We now ask at which biaxial strain in the (001) plane the band gap of GeO2 (rutile) reaches 1.150 eV, to within 0.006 eV, and we answer this with calculations using PBE in VASP 6.6.1. Here the choice is limited: a run can be performed at 0, +0.75, +1.5 and +2.25 %, and at no other setting.

Our first run is made at 0 % and returns 1.201 eV.

The first run was made at one end of the range of settings, and its value came out too high. Only settings on one side of it are left to try, so we turn next to +0.75 %, which gives 1.152 eV.

That falls within the tolerance, so no further runs are needed, and the search is complete after two runs.